The minimum direct gap of YTaO4 (P2_1) should reach 3.17 eV within 0.01 eV. The biaxial strain in the (001) plane is varied to find the point. Method: PBE, program: SIESTA. The available settings are 0, +0.8, +1.6 and +2.4 %. No others can be run.

First setting 0 %. The value comes out as 3.26 eV. Run one was at an extreme setting. The value was above the target. Only one direction is left to search. +1.6 % was tried next. Result: 3.19 eV. A straight line through the last two runs reaches the target at about +2.06 %. The nearest available setting is +2.4 %. It gives 3.17 eV. The value is within the tolerance. The target was 3.17 eV. Runs made: three runs.